**Candidates among crystals of space group R3m that contain sulfur for a wanted density**

Here is how I searched 10 crystals of space group R3m that contain sulfur for a density of 4.6 g/cm³, within 0.2 g/cm³. The runs used LDA in SIESTA, one candidate at a time.

Each candidate's mean atomic mass was already available:

<table>
<tr><th>candidate</th><th>mean atomic mass (u)</th></tr>
<tr><td>GeBiSbS4</td><td>75.9</td></tr>
<tr><td>Cd2SnPb2S5</td><td>91.8</td></tr>
<tr><td>Cd5Te4S</td><td>110.5</td></tr>
<tr><td>CdPbTeS</td><td>119.8</td></tr>
<tr><td>NiPtS2</td><td>79.5</td></tr>
<tr><td>ReSeS</td><td>99.1</td></tr>
<tr><td>Bi3SbTe3S3</td><td>122.8</td></tr>
<tr><td>Mg5Te4S</td><td>66.4</td></tr>
<tr><td>Sb2TeS2</td><td>87.0</td></tr>
<tr><td>WS2</td><td>82.7</td></tr>
</table>

Earlier results for crystals of space group R3m that contain sulfur show that those with a higher mean atomic mass mostly have a higher density. I used that to pick the next candidate.

The first run was for Cd2SnPb2S5. It gave a density of 6.8 g/cm³. That is too high, so I picked a crystal with a lower mean atomic mass: Mg5Te4S, at 66.4 u. It gave 3.6 g/cm³. A straight line through the two latest results hits the target at a mean atomic mass of about 74.3 u. The best match left is GeBiSbS4, at 75.9 u, and it gave 5.6 g/cm³. The search came up empty after three runs. For a target of 4.6 g/cm³, the results and the search rule say the mean atomic mass should lie between 66.4 u and 75.9 u. No untried candidate does. Mg5Te4S was the closest, at 3.6 g/cm³.